Sought: the pressure at which LiLaTi2O6 (I-42m) has a lattice parameter a of 5.4100 Å, within 0.0030 Å. Calculated with PET-OMat-S in UPET. The settings open to calculation are 0, 1.5, 3 and 4.5 GPa, and no others.

The first run, at 0 GPa, gives 5.4291 Å. The value so far is too high. Since pressure usually shortens the lattice parameters, the next run uses 1.5 GPa, which gives 5.4103 Å. That is close enough to the target, so the search stops here.